Finding the biaxial strain in the (001) plane at which C (diamond) reaches a given minimum direct gap

The target is a minimum direct gap of 5.51 eV for C (diamond), within 0.01 eV, and the setting to find is the biaxial strain in the (001) plane. The runs used PBEsol in VASP 6.6.1. Runs are possible only at -2.25, -1.5, -0.75 and 0 %.

Run one, at 0 %: 5.56 eV. With the first run at the limit of the range giving a value that was too high, every remaining setting lies on one side of it. Next in line was -0.75 %, which gave 5.51 eV. This lies within the tolerance of the target, which ends the search.